This search varies the biaxial strain in the (0001) plane for Zn8Se3S5 (P3m1) until its mean nearest-neighbour distance comes within 0.0010 Å of 2.3577 Å. Each run uses PBEsol in VASP 6.6.1. Runs are possible only at -2, -1, 0, +1 and +2 %.

Starting at -1 %, the calculation returns 2.3386 Å. The current result is too low. It is known that stretching a crystal usually moves its atoms apart. This points to 0 %, which gives 2.3454 Å. The last two runs, joined by a straight line, point to about +1.8 %. The next run, at +2 %, the nearest available setting, gives 2.3582 Å. The value falls within the tolerance. No further run is needed.